**Adjusting the pressure to reach a wanted lattice parameter c in Nb2WMo (Pmm2)**

Our target is a lattice parameter c of 8.9184 Å for Nb2WMo (Pmm2), with a tolerance of 0.0090 Å. The quantity to vary is the pressure. Calculations are done with WC in SIESTA. The calculations are limited to the settings 0, 4, 8, 12 and 16 GPa.

Start with a run at 0 GPa. This gives 9.0996 Å. The value so far is too high. We know that pressure usually shortens the lattice parameters. This tells us which side to search. The next setting is 8 GPa, and it gives 9.0056 Å. From the last two points, a straight line predicts the target at roughly 15.4 GPa. We choose 16 GPa, which is closest. The result is 8.9204 Å. The value matches the target within the tolerance. The search is complete after three runs.